## Screening of crystals that contain tungsten for a target minimum direct gap

The question addressed is which of 15 crystals that contain tungsten has a minimum direct gap of 1.850 eV, within 0.040 eV. The minimum direct gap is calculated one candidate at a time with PBE0@PBE in GPAW. Relaxation of the crystal structures was carried out earlier with PBE+D3(BJ).

The following table gives the mean atomic mass, already known, for each candidate.

| candidate | mean atomic mass (u) |
|---|---|
| W2TeSe3 (P3m1) | 122.0 |
| WMoTe2S2 (P3m1) | 99.9 |
| Au2WS4 (P-42m) | 100.9 |
| W3MoTe4Se4 (Pmm2) | 122.8 |
| W2SeS3 (C2/m) | 90.5 |
| W2SeS3 (Cm) | 90.5 |
| WMoSeS3 (Cm) | 75.8 |
| W3MoS8 (Cm) | 75.3 |
| W3MoSe12 (P4) | 99.7 |
| WMoSe4 (C2/m) | 99.3 |
| W2Mo2TeSe7 (Pm) | 103.3 |
| WS2 (P6_3/mmc) | 82.7 |
| W2TeS3 (Pmn2_1) | 98.6 |
| W4SeS7 (Pm) | 86.6 |
| WTeSe (P-6m2) | 130.1 |

Earlier results for crystals that contain tungsten show that those with a higher mean atomic mass mostly have a smaller minimum direct gap. This trend is used to guide the choice of candidates.

1. A first calculation was made for W2TeS3, giving 2.302 eV.
2. The last result lies above the target, which points to a crystal with a higher mean atomic mass. W2TeSe3, at 122.0 u, produces 2.337 eV.
3. The result for W2TeSe3 moved away from the target, against the rule of thumb, so the mean atomic mass is evidently not all that counts. The search was continued. Since the result was too high, WTeSe was chosen next for its higher mean atomic mass of 130.1 u. A value of 1.847 eV was obtained.

The target of 1.850 eV is met by this crystal, so the search is ended here.